The question here is which of 13 point defects in crystals that contain tellurium has a change in volume per atom of 1.135 %, within 0.100 %, with the change in volume per atom calculated for one candidate at a time at the HSE06 level in VASP.

For each of the candidates, the distance to the site's neighbours has already been calculated in earlier work, and these values are collected in the table below.

\begin{tabular}{lrrr}
\hline
candidate & crystal structure & defect & mean distance to neighbours (Å) \\
\hline
CuAgHgGeTe4 & I-4 & Cd-doped, cell of 40 atoms & 2.8660 \\
Ag2HgSiTe2Se2 & C2 & Li-doped, cell of 32 atoms & 2.6885 \\
GaCuTe2 & I-42d & Ag-doped, cell of 40 atoms & 2.7492 \\
Ga2CuAgTe2Se2 & C2 & 25\% Zn & 2.5597 \\
CdCuAgSiTe4 & I-4 & Au-doped, cell of 40 atoms & 2.7525 \\
Ga2Te5 & I4/m & Pb-doped, cell of 56 atoms & 2.9893 \\
Cu2HgSiTe4 & I-42m & Au-doped, cell of 40 atoms & 2.7335 \\
InCuTe2 & I-42d & 5\% Bi & 2.7521 \\
AgInTe2 & P-4m2 & Si-doped, cell of 32 atoms & 2.5882 \\
Bi2TeO2 & I4/mmm & 25\% Sb & 2.1297 \\
VAg3Te4 & P-43m & 12.5\% Bi & 2.7798 \\
MgHgTe2 & I-42d & Cl-doped, cell of 40 atoms & 3.1171 \\
Te & P3\_121 & 5.56\% Be & 2.4371 \\
\hline
\end{tabular}

Earlier results for point defects in crystals that contain tellurium point to a common trend: where the distance to the site's neighbours is larger, the change in volume per atom is mostly larger as well. This relation guided the choice of candidates.

1. The first candidate is Te with 5.56% Be, whose change in volume per atom comes out as −8.209 %.
2. Because the last value is too low, Cl-doped MgHgTe2 is chosen next for its larger distance to the site's neighbours of 3.1171 Å, yielding 1.137 %.

This value matches the target of 1.135 % within the tolerance, so this crystal is the one sought.